The question is at which strain along [110] under uniaxial stress the minimum optical phonon frequency of MgSiN2 (I-42d) reaches 279.16 cm⁻¹, within 1.00 cm⁻¹. Calculations with PBEsol in VASP answer it. Calculations are available only at 0, +1, +2 and +3 %.

At 0 %, the first run gives 292.02 cm⁻¹.
With the starting setting at the edge of what is available and its result above the target, the search can only proceed in one direction. It moves to +2 %, where the calculation returns 279.01 cm⁻¹.
This is within the tolerance of the target. The search stops here.